Calculations with PBE in FLEUR are carried out at several values of the biaxial strain in its plane until the minimum direct gap of BiSbSe3 (single layer) lies within 0.010 eV of 0.842 eV. The settings open to calculation are restricted to 0, +1, +2 and +3 %.

The search begins at +2 %, which gives 0.773 eV. This is too low, and a single run cannot show which way to move, so a second run is made at 0 %. It gives 0.903 eV. Drawing a straight line through the two latest results gives roughly +0.9 %. The run is made at +1 %, the nearest available, and returns 0.840 eV. That result lies within the tolerance, and the search is complete.

Table of runs, in order of execution:

```
strain (%),minimum direct gap (eV)
2,0.773
0,0.903
1,0.840
```